The search covers 10 crystals of three elements. The goal is a maximum zone-centre phonon frequency without LO shift of 205 cm⁻¹, within 20 cm⁻¹. One by one, candidates get a MACE-MPA-0 calculation in MACE. One property is known from the start: the mean atomic mass. The table lists it for every candidate.

| candidate | structure | mean atomic mass (u) |
|---|---|---|
| LuAlAu | half-Heusler | 132.97 |
| Zn4HgS5 | I-4m2 | 62.24 |
| NiSi3P4 | I-42m | 33.36 |
| InMo4Se8 | F-43m | 86.95 |
| HfW4C5 | P-6m2 | 97.39 |
| NbAlMo | P3m1 | 71.95 |
| Fe4Co3Pd | P4/mmm | 63.32 |
| ZnCoTe2 | P3m1 | 94.88 |
| CaMg4Sc | F-43m | 30.38 |
| TiAlN2 | P3m1 | 25.72 |

Among crystals of three elements, a higher mean atomic mass mostly goes with a lower maximum zone-centre phonon frequency without LO shift, according to earlier results. The search uses this to pick the next candidate. We start with NiSi3P4. The result is 393 cm⁻¹. To bring the value down, we need a higher mean atomic mass. NbAlMo has 71.95 u and gives 273 cm⁻¹. A straight line through the last two results puts the target at a mean atomic mass of about 93.82 u. Of the crystals left, ZnCoTe2 comes closest, at 94.88 u. It gives 199 cm⁻¹. This crystal is the one that was sought, and the search stops.